Candidates: 13 crystals that contain aluminium. Target Drude plasma energy: 2.65 eV, within 0.30 eV. Method: r2SCAN in the unnamed code, one candidate at a time.

Earlier calculations supply the Fermi velocity for each candidate. The table below gives them.

| candidate | mean Fermi velocity (×10⁵ m/s) |
|---|---|
| BaAlGa (P-6m2) | 3.344 |
| TiAl2Mo (I4/mmm) | 4.921 |
| Al2AsP (R-3m) | 6.886 |
| AlNiCu (P3m1) | 5.190 |
| Al2NiRu (P4/mmm) | 5.508 |
| AlP2 (P6/mmm) | 12.655 |
| TaAlCoPt (P4mm) | 3.774 |
| Al3Mo (Cu3Au type) | 5.767 |
| La2AlSi (Amm2) | 2.653 |
| Al2NiRu (Heusler) | 4.436 |
| Al3Ag (Cmmm) | 10.965 |
| Nb2AlC (R3m) | 5.225 |
| AlCu2Ag (P-6m2) | 9.540 |

Among crystals that contain aluminium, a higher Fermi velocity mostly goes with a higher Drude plasma energy. Earlier results show this. The choice of candidate follows it.

The search starts with Al3Mo. The result is 6.05 eV. The result exceeds the target. So the search moves to a lower Fermi velocity, picking La2AlSi (2.653 ×10⁵ m/s). The result is 2.84 eV. This crystal meets the target of 2.65 eV. The search stops.